Which thickness of a film with (0001) faces brings the electron affinity of Na3Sb (P6_3/mmc) to 2.304 eV, within 0.006 eV? Calculations with PBEsol, done in GPAW, settle this. Before these calculations, the structures had been relaxed with r2SCAN. The choice of setting is limited to 4.8, 9.5, 14.3 and 19.1 Å.

Start at 14.3 Å. The run gives 2.289 eV. The value so far is too low. A second run follows at 4.8 Å, to see which way to go. Result: 2.173 eV. The step made things worse. At 19.1 Å, on the other side, the run gives 2.303 eV. This is within the tolerance. The search ends.